Using VASP 6.6.1 with RPBE, we locate the biaxial strain in the (001) plane at which HfTiO4 (Pnc2) reaches a minimum direct gap of 3.158 eV to within 0.009 eV. The available settings are limited to -2.4, -1.2, 0, +1.2 and +2.4 %.

The search begins at +2.4 %, which gives 2.849 eV. Since the first run starts from the edge of the range and gives too low a value, the search can only move one way. The run with +1.2 % follows and gives 2.972 eV. The last step went the right way but not far enough, so we continue to 0 %. This gives 3.087 eV. The last two runs define a straight line that meets the target at about −0.7 %. We therefore calculate at −1.2 %, the nearest option, which gives 3.155 eV. This lies within the tolerance of the target, and the search ends here.

All runs from the procedure above appear in the following table in the order we carried them out.

| strain (%) | minimum direct gap (eV) |
|---|---|
| 2.4 | 2.849 |
| 1.2 | 2.972 |
| 0 | 3.087 |
| −1.2 | 3.155 |